# Reaching a wanted volume per atom in Ti5Ir6Mo (Pm) by adjusting the biaxial strain in the (010) plane

Using PET-OMAD-S in UPET, we search for the biaxial strain in the (010) plane at which the volume per atom of Ti5Ir6Mo (Pm) equals 14.86 Å³ to within 0.02 Å³. The calculations, however, can be carried out only at -1.5, -0.75, 0, +0.75 and +1.5 %, so any answer has to come from among these settings.

The search opens with a run at 0 %, which gives 14.63 Å³.

We know that stretching a crystal usually gives it more volume. With the current value too low, this points us toward +1.5 %, and the run there gives 14.87 Å³.

Since this is within the tolerance of the target, the search ends at this point.

To reach exactly 14.86 Å³, interpolation between the runs indicates a setting of about +1.438 %.